Find the pressure for which the mean nearest-neighbour distance of YC2 (I4/mmm) equals 1.6605 Å, within 0.0010 Å. The calculations use PBE and run in CP2K 2026.2. The allowed settings are 0, 3, 6 and 12 GPa. We cannot run a calculation at any other setting.

First, a run at 0 GPa. This gives 1.6813 Å. We have a value that is too high. It is known that pressure usually brings the atoms closer together. This points to 3 GPa as the next setting. That run gives 1.6756 Å. By a linear estimate, the target is reached at about 10.9 GPa. We take 12 GPa, the nearest setting. The run gives 1.6604 Å. This meets the target of 1.6605 Å within the tolerance. The search took three runs.